Of 8 crystals of space group P3m1 that contain silver, one was sought with a Young's modulus of 70 GPa, within 2 GPa. The Young's modulus was calculated candidate by candidate, using PBE in VASP 6.6.1. Earlier calculations had given the mean nearest-neighbour distance for every candidate. These values are listed below.

| candidate | mean nearest-neighbour distance (Å) |
|---|---|
| GaAgO2 | 1.9600 |
| In3NiAg | 2.7427 |
| LiAgF2 | 1.9528 |
| InAgPCl | 2.4971 |
| InCuAgPd | 2.7407 |
| CuAgBr2 | 2.5325 |
| LiAgCl2 | 2.4416 |
| AlCoAg | 2.5478 |

Guide for the choice: in earlier results for crystals of space group P3m1 that contain silver, those with a larger mean nearest-neighbour distance mostly also had a higher Young's modulus. First candidate: LiAgF2. Its Young's modulus came out as 38 GPa. The last result was below the target. Next was LiAgCl2, chosen for its larger mean nearest-neighbour distance of 2.4416 Å, and it gave 16 GPa. For LiAgCl2, the result moved away from the target, against the expected trend. The mean nearest-neighbour distance alone did not settle it. The search was continued. To bring the value up toward the target, a larger mean nearest-neighbour distance was tried: In3NiAg, at 2.7427 Å, which gave 71 GPa. Its result lay within the tolerance, so this was the crystal looked for. The search ended after three runs.